**Screening crystals that contain sulfur for a target formation energy**

Which of these 12 crystals that contain sulfur has a formation energy of -0.524 eV/atom, within 0.050 eV/atom? I calculated the formation energy one candidate at a time with r2SCAN+rVV10 in VASP. Known mean atomic mass for all candidates:

| candidate | mean atomic mass (u) |
|---|---|
| WMoTe2S2 (P3m1) | 99.9 |
| LiYS2 (R-3m) | 40.0 |
| PtWS4 (P-3m1) | 84.5 |
| Zr2TaS6 (C2/m) | 61.8 |
| Nb2TeS3 (P3m1) | 68.3 |
| Sn4Te2Se3S2O (Pm) | 87.3 |
| In4GeTe6S (P-3m1) | 110.8 |
| WS2 (P6_3/mmc) | 82.7 |
| In2SeS (R3m) | 85.2 |
| SnPb2Se2S (Immm) | 120.5 |
| Al2Ge2S5 (P-3m1) | 39.9 |
| BiSbTe2S (R3m) | 123.6 |

Guide for the choice: in earlier results for crystals that contain sulfur, those with a higher mean atomic mass mostly also have a higher formation energy. Starting with WS2, the calculated formation energy is -0.971 eV/atom. That's too low, so next is a crystal with a higher mean atomic mass: WMoTe2S2, at 99.9 u. It gives -0.539 eV/atom. This result fits, so this crystal is the answer and the search ends.